# Finding the pressure that gave In7Au4Sb (Amm2) a set lattice parameter b

Task: find the pressure at which the lattice parameter b of In7Au4Sb (Amm2) reached 9.284 Å, within 0.008 Å. Calculations were run with PBEsol in VASP. Settings available for the runs: 0, 1, 2, 3 and 4 GPa. Nothing in between could be run.

Run 1 was made at 0 GPa and gave 9.324 Å.

Since the value was too high and pressure usually shortens the lattice parameters, the setting was moved to 2 GPa. That run gave 9.240 Å.

From a straight line through the last two points, the target lay at about 1.0 GPa. At 1 GPa, the nearest available setting, the result was 9.279 Å.

The result lay within the tolerance, so the search stopped there.

The table below records every run, in the order in which it was carried out.

| pressure (GPa) | b (Å) |
|---|---|
| 0 | 9.324 |
| 2 | 9.240 |
| 1 | 9.279 |